In this exercise we look among 13 crystals of three elements for one with a maximum zone-centre phonon frequency without LO shift of 425.51 cm⁻¹, within 30.00 cm⁻¹. The maximum zone-centre phonon frequency without LO shift is calculated for one candidate at a time with PBEsol in VASP. The table below lists the mean nearest-neighbour distance of every candidate, taken from earlier calculations.

```
candidate,structure,mean nearest-neighbour distance (Å)
SiPbO4,I-4,1.7124
Cd3Te2Se,P-3m1,2.9160
HfIrSb,half-Heusler,2.7117
TaWN2,P-6m2,2.1939
ZnCd3Te4,P-43m,2.7079
CdPbTe2,P3m1,2.8805
Ga4SeS3,Pm,2.3376
AlNiCu,Imm2,2.4810
PbAsO3,Fm-3m,2.0807
TiVSi2,R-3m,2.4465
RbCaAs,P4/nmm,3.1153
Rb2MoO4,spinel,2.0832
Ca2SbI,P3m1,3.0787
```

The choice of candidates is guided by earlier results for crystals of three elements, in which a larger mean nearest-neighbour distance mostly comes with a lower maximum zone-centre phonon frequency without LO shift.

1. As a first candidate we take PbAsO3, which gives 599.70 cm⁻¹.
2. The result lies above the target. Following the rule of thumb, we pick a crystal whose mean nearest-neighbour distance is larger, namely TiVSi2 (2.4465 Å), and obtain 431.81 cm⁻¹.

This crystal is therefore the one we were looking for, and the search ends here.